This search looks for an electron affinity of 2.29 eV, within 0.10 eV, among 12 films that contain tin. Each candidate is calculated in turn with LAK in VASP. All structures had been relaxed with PBE before these calculations. Known values of the band gap, from earlier calculations, are listed for each candidate in the table.

```
candidate	crystal structure	film	band gap (eV)
SnO2(001)	I4_1/amd	10.4 Å	0.3
MgSn2O3(010)	P2_1/m	4.0 Å	2.8
ZrSnO4(001)	I4_1/amd	3.4 Å	0.9
CdSnO3(001)	Pnma	5.6 Å	1.3
ZnSn2O5(001)	Cmcm	10.4 Å	1.2
SiGe2Sn(11-20)	R3m	8.4 Å, H-capped	1.5
SrSnSe2(11-20)	R-3m	8.8 Å	1.8
Sn3N4(0001)	P6_3/m	6.9 Å	0.6
TiSnPb2O6(100)	I4/m	11.4 Å	2.5
Ge2Sn2Te3Se(010)	Cm	10.8 Å	0.8
SnS(110)	Pnma	7.6 Å	1.4
SnPbTeSe(11-20)	R3m	4.5 Å	1.3
```

Previous results on films that contain tin indicate that the electron affinity is mostly smaller where the band gap is larger. The search relies on this trend.

Our first candidate, SnPbTeSe(11-20), yields 3.45 eV. The value lies above the target, so we move to a larger band gap. SrSnSe2(11-20) has 1.8 eV and gives 2.34 eV. This crystal is therefore the one sought, and the search ends.